# Searching crystals that contain silicon for a chosen longitudinal speed of sound

This search goes through 11 crystals that contain silicon, calculating one longitudinal speed of sound at a time with PET-OMat-S in UPET, until one comes within 0.100 km/s of 4.152 km/s.

Here are the candidates with their mean atomic mass, which is known in advance.

| candidate | structure | mean atomic mass (u) |
|---|---|---|
| Sc3AlSi | Pm-3m | 38.0 |
| Li4SiGeTe6 | Cm | 74.5 |
| CoPt7Si8 | Pm | 103.1 |
| SiGe5SnC5 | Pm | 47.5 |
| TaNiIr2Si4 | Pm | 92.1 |
| SrGaSi | Pmna | 61.8 |
| Pt6SiGe3 | C2/m | 141.6 |
| ZnCu2SiSe4 | I-4 | 67.1 |
| Ti7NiSi8 | Pm | 38.7 |
| Y2NiSi3 | P-6m2 | 53.5 |
| Mn2MoSi | Heusler | 58.5 |

The choice of candidate is guided by earlier results for crystals that contain silicon, in which a higher mean atomic mass mostly came with a lower longitudinal speed of sound. We begin with TaNiIr2Si4. Its longitudinal speed of sound comes out as 4.302 km/s. That is too high. Moving to a higher mean atomic mass, we take CoPt7Si8, whose mean atomic mass is 103.1 u. Its result is 4.750 km/s. With CoPt7Si8, the value moved away from the target. The rule of thumb does not hold here, which means the mean atomic mass is not all that counts. We continue. Since the result is above the target, we look for a higher mean atomic mass. Pt6SiGe3, at 141.6 u, gives 4.101 km/s. Pt6SiGe3 meets the target with 4.101 km/s, after three runs.